Using LDA in SIESTA, the band gap is calculated candidate by candidate until one of the 10 crystals of space group I-4 that contain oxygen comes within 0.100 eV of 2.994 eV. These calculations start from structures that had already been relaxed with PBEsol. The following table lists the known mean atomic mass of each candidate.

| candidate | mean atomic mass (u) |
|---|---|
| Zr2HfSiO8 | 43.1 |
| ZrHfGe2O8 | 45.2 |
| LiMnPO4 | 22.4 |
| Zr2TiSiO8 | 32.2 |
| SiGeSn2O8 | 38.8 |
| Hf2SiGeO8 | 48.8 |
| Zr2SiGeO8 | 34.3 |
| Zr2NbSiO8 | 36.0 |
| ZrSi2GeO8 | 29.0 |
| Zr2HfSnO8 | 50.6 |

For crystals of space group I-4 that contain oxygen, earlier results suggest that the band gap is mostly larger where the mean atomic mass is higher. Candidates are chosen with this in mind.

1. The search begins with Zr2SiGeO8, which gives 3.962 eV.
2. The result exceeds the target. Moving to a lower mean atomic mass, the next candidate is ZrSi2GeO8 (29.0 u), which gives 2.256 eV.
3. Following a straight line through the previous two results, a mean atomic mass of about 31.3 u should hit the target. The candidate nearest to that is Zr2TiSiO8 (32.2 u), giving 3.055 eV.

With this result, the search has found its crystal.